We determine the strain along [010] under uniaxial stress at which Mg4HfSiO8 (C2/m) has a band gap of 3.988 eV. The tolerance is 0.008 eV. Calculations use SCAN as implemented in VASP. Calculations are available only at -2, -1, 0, +1 and +2 %.

The first run, at +1 %, gives 4.021 eV.

This value is too high. One run does not show the direction, so we try 0 %. It gives 3.988 eV. This agrees with the target within the tolerance, and the search ends.